## Adjusting biaxial strain in the (0001) plane to reach a target band gap for WMoS4 (P-6m2)

The question is which biaxial strain in the (0001) plane brings the band gap of WMoS4 (P-6m2) to 0.48 eV, within 0.01 eV. It is answered by PBEsol+SOC calculations carried out with GPAW. The crystal structures had been relaxed with PBE+D3(BJ) before these calculations. Runs are available at -2.4, -1.2, 0, +1.2 and +2.4 % and at no intermediate or further settings.

At 0 %, the first calculation gives 0.71 eV.

The value is above the target, and the direction of change is not yet known, so a second run is done at -2.4 %, giving 0.76 eV.

The last step went in the wrong direction, so the next run is at +2.4 %, on the other side. It gives 0.48 eV.

The target is reached at +2.4 %, where the value is 0.48 eV.